Reaching a target volume per atom for ZnSnP2 (I-42d) by varying the share of Sn replaced by Si

We look for the share of Sn replaced by Si that brings the volume per atom of ZnSnP2 (I-42d) to 18.6 Å³, with a tolerance of 0.2 Å³. The calculations use PBEsol as implemented in VASP. The choice is restricted to the settings 0, 25, 50, 75 and 100 %, since runs are possible at these values only.

We start at 50 %, which gives 20.5 Å³.

The result lies above the target. To learn which way to go, we add a run at 100 %, which gives 18.7 Å³. This is close enough to the target of 18.6 Å³, within the tolerance, and the search ends after two runs.